We have 11 crystals of space group Cmmm and want one with a mean nearest-neighbour distance of 1.8280 Å, give or take 0.0300 Å. Each candidate gets its own PBEsol calculation in VASP.

Below, each candidate appears with its known mean atomic mass.

| candidate | mean atomic mass (u) |
|---|---|
| TiWC | 81.24 |
| K2YTe2F | 73.55 |
| Nb2CN | 52.96 |
| Li3BiSe4 | 68.21 |
| MnPdF4 | 39.56 |
| Mn2Zn2N | 50.93 |
| MoSe2O9 | 33.16 |
| V5Ir | 74.49 |
| Cs2Pb2BrCl5 | 93.74 |
| TaAsO4 | 53.31 |
| ZrTi2TaSi4 | 60.03 |

In earlier results for crystals of space group Cmmm, candidates whose mean atomic mass is higher mostly have a mean nearest-neighbour distance that is larger. This guides which one the search tries.

We begin with TaAsO4, which gives 2.0036 Å.

Since the value lies above the target, we choose Mn2Zn2N for its lower mean atomic mass, 50.93 u. Its result is 1.9898 Å.

Too high. We turn to MnPdF4, whose mean atomic mass is lower at 39.56 u, and obtain 2.0363 Å.

The value for MnPdF4 moves the wrong way. Other factors besides the mean atomic mass are at work, so we keep searching. To bring the value down, we try MoSe2O9, with a mean atomic mass of 33.16 u, which is lower. It returns 1.8173 Å.

This crystal fits the target, and the search finishes after four runs.